The aim is to identify, among 10 crystals that contain magnesium, one with an effective hole mass of 2.01 mₑ within 0.01 mₑ, and to this end the candidates are calculated one at a time with GLLB-SC in GPAW 26.7.0. The crystal structures used in these calculations had previously been relaxed with LDA.

As a starting point, the table below collects the band gap of each candidate, as obtained in earlier calculations.

| candidate | structure | band gap (eV) |
|---|---|---|
| Sr3MgPtO6 | R-3c | 4.43 |
| Mg3Cd4HgS8 | Pm | 2.79 |
| Mg2Zn3CdSe6 | P31m | 2.78 |
| Mg3Cd4HgTe8 | Pm | 1.78 |
| MgCd2HgTe4 | Pm | 1.30 |
| MgPbTeSe | P3m1 | 1.84 |
| MgZn3Cd2Se6 | P31m | 2.31 |
| MgZnSe2 | R3m | 3.10 |
| MgHgS2 | R3m | 1.91 |
| MgPbSe2 | P3m1 | 2.05 |

Among crystals that contain magnesium, a larger band gap has mostly gone together with a larger effective hole mass in earlier results, which provides a guide for the search.

Starting with MgPbTeSe, the calculation gives an effective hole mass of 0.50 mₑ.

Because the value is below the target, Sr3MgPtO6 is tried next, since its band gap of 4.43 eV is larger. It returns 2.01 mₑ.

This crystal is therefore the one that was sought, and the search ends here.